# Selecting among crystals that contain rhodium by density of states near the Fermi level

To find which of 12 crystals that contain rhodium reaches a density of states near the Fermi level of 0.67 states/eV per atom within 0.02 states/eV per atom, the candidates are calculated one after another with VASP at the rSCAN level. The mean atomic mass of every candidate is already known and is listed in the following table.

<table>
<tr><th>candidate</th><th>mean atomic mass (u)</th></tr>
<tr><td>NbCo2Rh (P4/mmm)</td><td>78.4</td></tr>
<tr><td>Li2GaRh (F-43m)</td><td>46.6</td></tr>
<tr><td>BaRh2As2 (I4/mmm)</td><td>98.6</td></tr>
<tr><td>Al2NiRh (Heusler)</td><td>53.9</td></tr>
<tr><td>LiIn2Rh (Heusler)</td><td>84.9</td></tr>
<tr><td>Rh3W (P6_3/mmc)</td><td>123.1</td></tr>
<tr><td>NbRhIr2 (P4/mmm)</td><td>145.1</td></tr>
<tr><td>Cu3Rh (Cmmm)</td><td>73.4</td></tr>
<tr><td>HfRh3 (Cu3Au type)</td><td>121.8</td></tr>
<tr><td>Al5CuRh2 (Pm)</td><td>50.5</td></tr>
<tr><td>LiAl2Rh (Heusler)</td><td>41.0</td></tr>
<tr><td>LiGa2Rh (Heusler)</td><td>62.3</td></tr>
</table>

Earlier results for crystals that contain rhodium point to a common trend: where the mean atomic mass is higher, the density of states near the Fermi level is mostly higher as well. This relation guided the choice of candidates.

1. The first candidate is Al2NiRh, whose density of states near the Fermi level comes out as 0.59 states/eV per atom.
2. The value lies below the target, which points to a candidate whose mean atomic mass is higher. For LiGa2Rh, with 62.3 u, the result is 0.34 states/eV per atom.
3. Against expectation, LiGa2Rh takes the search further from the target, showing that the mean atomic mass does not account for everything. Because the last value is too low, HfRh3 is chosen next for its higher mean atomic mass of 121.8 u, yielding 0.79 states/eV per atom.
4. Joining the last two results by a straight line suggests a mean atomic mass near 105.9 u. The nearest remaining candidate is BaRh2As2, with 98.6 u, for which the result is 0.66 states/eV per atom.

This crystal is therefore the one that was sought, and the search ended there.